We want to find the biaxial strain in the (001) plane at which SnF4 (I4/mmm) has an effective hole mass of 2.826 mₑ, within 0.010 mₑ. To find it, we use calculations with LDA, carried out in GPAW. Calculations are available only at the following settings: -1.6, -0.8, 0 and +1.6 %.

Our starting point is -0.8 %, which gives 2.763 mₑ. This is too low, and a single run does not show which way to go. So a second run is made at -1.6 %. It gives 2.678 mₑ.

A linear estimate from the last two runs puts the target at about -0.21 %. The nearest setting we can use is 0 %, and it gives 2.824 mₑ. That is close enough to 2.826 mₑ, and the search stops after three runs.